Calculations with Stillinger-Weber in LAMMPS were used to determine the biaxial strain in the (11-20) plane at which the mean nearest-neighbour distance of Zn2CdS3 (P3m1) reaches 2.371 Å, within 0.001 Å. No settings other than 0, +0.8, +1.6 and +2.4 % were considered in the calculations.

A first run is made at 0 %. It gives 2.364 Å. The next run used +1.6 %, which gave 2.380 Å. This setting was chosen on the side indicated by physics, since stretching a crystal usually moves its atoms apart and the preceding value was too low.

By a linear estimate from the last two runs, the target lies at about +0.70 %. The run is made at the nearest available setting, +0.8 %, and gives 2.371 Å. The deviation from the target is within the tolerance. The search was therefore closed.